The task: find the thickness of a film with (100) faces at which the density of states near the Fermi level of ZrVSi (P4/nmm) comes to 0.85 states/eV per atom, within 0.01 states/eV per atom. The runs use PBE in SIESTA 5.4.2. We may pick from 3.7, 5.5, 7.4 and 9.2 Å. No other setting can be run.

At 7.4 Å, the first run gives 0.87 states/eV per atom.

The result is too high. One run says nothing about direction. So 9.2 Å is tried. The result is 0.85 states/eV per atom.

The result matches 0.85 states/eV per atom within the tolerance. We stop here.